Screening cadmium-doped crystals for a target change in volume per atom

The goal is a change in volume per atom of 4.1 %, within 0.1 %, among 13 cadmium-doped crystals. The candidates are calculated one by one with PBEsol in VASP.

From previous calculations we already know the distance to the site's neighbours of each candidate. These values are listed here.

```
candidate     crystal structure                                                             defect  mean distance to neighbours (Å)
Ba2ZnSb2                   Ibam                                         Cd-doped, cell of 30 atoms                            2.864
Mg2SeS                      R3m                                         Cd-doped, cell of 28 atoms                            2.574
Ti3Sn                  P6_3/mmc                                         Cd-doped, cell of 24 atoms                            2.913
Cr2AlB2                    Cmmm  Cd-doped, +1% biaxial strain in the (100) plane, cell of 25 atoms                            2.344
NaLiTaNbO6                   R3                                         Cd-doped, cell of 40 atoms                            2.321
Li                         R-3m                                         Cd-doped, cell of 48 atoms                            2.965
AlGaSbAs                   P3m1                                         Cd-doped, cell of 48 atoms                            2.683
RuBiO3                      R3c                                         Cd-doped, cell of 30 atoms                            2.499
Na4Ag4Te2SeS               I4mm                                         Cd-doped, cell of 24 atoms                            3.027
SrCuH3         cubic perovskite                                         Cd-doped, cell of 40 atoms                            2.071
MgIn2                    I4/mmm                                         Cd-doped, cell of 27 atoms                            3.199
Zn3SeS2                    Imm2                                         Cd-doped, cell of 30 atoms                            2.538
In                          bcc                                         Cd-doped, cell of 32 atoms                            3.169
```

Among cadmium-doped crystals, a larger distance to the site's neighbours has mostly gone together with a smaller change in volume per atom in earlier results. We use this to choose the next candidate. Starting with Cd-doped Li, the change in volume per atom is -1.4 %. Below target. The next choice is Cd-doped SrCuH3, with a smaller distance to the site's neighbours of 2.071 Å. Its result is 4.1 %. That matches the target of 4.1 % closely enough, and this crystal is the one the search was after.